From a set of 12 crystals that contain gallium, a crystal with a formation energy of -0.554 eV/atom is sought, with a tolerance of 0.020 eV/atom. The formation energy is computed for one candidate at a time using PBE in VASP 6.6.1. The following table lists the candidates and their known mean atomic mass.

```
candidate	mean atomic mass (u)
Ga4InBi5 (R3m)	143.9
Y2AlGaIn2N6 (Pm)	49.0
Ga6SbAs2P3 (C2)	65.2
Ga2Au (P4/mmm)	112.1
Ga5As4P (I-4m2)	67.9
ScGa3B4O12 (R32)	24.5
Ga6Sb3As2P (P31m)	80.4
AlGa7SbP7 (Cm)	53.4
Ga2In2SbAs2P (Pmm2)	84.0
Al2Ga2PN3 (P3m1)	33.3
Pr7Ga3Co2 (Cm)	109.5
Tm3Ga2Ni6 (Im-3m)	90.8
```

For crystals that contain gallium, previous results indicate that the formation energy is mostly higher where the mean atomic mass is higher. The next candidate is chosen on this basis.

The first calculation is carried out for Ga6SbAs2P3 and yields a formation energy of -0.318 eV/atom.

As the result is too high, a candidate with a lower mean atomic mass is taken next. For AlGa7SbP7 (53.4 u), the calculation gives -0.364 eV/atom.

The target has been exceeded, which calls for a lower mean atomic mass. The next candidate is Y2AlGaIn2N6, with 49.0 u, and the result is -0.552 eV/atom.

The value agrees with the target of -0.554 eV/atom within the tolerance, so this crystal is the one being looked for.